# Hf2SiSnO8 (I-4m2): strain along [110] under uniaxial stress required for a target transverse strain

The question is at which strain along [110] under uniaxial stress the transverse strain of Hf2SiSnO8 (I-4m2) reaches −0.82 %, within 0.09 %. Calculations with PBE in the unnamed code answer it. No settings other than -2.4, -1.2, +1.2 and +2.4 % were accessible to the calculations.

The first run, at −1.2 %, gives 0.44 %.

It is known that a crystal that is stretched in one direction usually shrinks across it. As the current value is too high, the next run uses +1.2 % and gives −0.44 %.

Drawn through the last two runs, a straight line meets the target at about +2.2 %. The next run is at +2.4 %, the nearest setting, and gives −0.87 %.

With this value inside the tolerance, no further runs are needed.